## Search for the share of Te replaced by S that gives ZnHgTeSe (P3m1) a target volume per atom

At which share of Te replaced by S does ZnHgTeSe (P3m1) have a volume per atom of 26.690 Å³? A deviation of up to 0.200 Å³ is accepted. The search uses r2SCAN+D3(BJ) calculations run in the unnamed code. Calculations can be performed at 0, 33.3, 66.7 and 100 % and at no other setting.

The search starts at 0 %. The result is 28.440 Å³.

Run 1 used the outermost setting. The value was above the target. Settings past this end do not exist. The search therefore continues inward with 66.7 %. This run gives 25.195 Å³.

The last two results define a straight line. It meets the target near 36 %. The next run is at 33.3 %, the nearest available setting, and gives 26.762 Å³.

The condition is fulfilled. No further runs are needed.